## Thickness of a film with (111) faces as a means of setting the net spin moment per atom of Fe (bcc)

At which thickness of a film with (111) faces does the net spin moment per atom of Fe (bcc) reach 2.484 μB, within 0.020 μB? This was determined by PBE calculations in GPAW 26.7.0. Results can be obtained at 4.9, 6.5, 8.2 and 9.8 Å, but not at intermediate or further settings.

A first calculation at 6.5 Å gives a value of 2.571 μB. As the value exceeds the target and the direction is not yet known, the next run is placed at 4.9 Å. It gives 2.700 μB. Reversing direction to 9.8 Å gives 2.378 μB, as the previous step had led away from the target. The next setting, 8.2 Å, lies between 6.5 Å and 9.8 Å, whose results straddle the target. It gives 2.478 μB. The run at 8.2 Å, giving 2.478 μB, lies within the tolerance, which ends the search after four runs.